# Candidates among single layers for a specified electron affinity

Using r2SCAN in the unnamed code, I calculate the electron affinity of one candidate at a time, looking among 13 single layers for a value of 4.12 eV within 0.08 eV. I used structures that had already been relaxed with rVV10.

I start from the band gaps of the candidates, which earlier calculations provide:

| candidate | band gap (eV) |
|---|---|
| BAs | 1.007 |
| Al2Ge2Se5 | 0.254 |
| SnSb2Te4 | 0.816 |
| FePTe3 | 0.281 |
| FeClO | 0.528 |
| TiGaCl6 | 0.348 |
| CrCoS2Br2 | 0.248 |
| BN | 5.253 |
| AlB3P4 | 0.629 |
| Sc2TeSe2 | 1.421 |
| PdS2 | 1.306 |
| Ge2BrN | 1.280 |
| SnS2 | 1.821 |

I rely on a trend from earlier results for single layers: those whose band gap is larger mostly have an electron affinity that is smaller.

Starting with SnSb2Te4, I obtain 4.21 eV. Too high. I pick BAs, with a larger band gap of 1.007 eV, and get 4.15 eV. It matches the target of 4.12 eV, and I stop after two runs.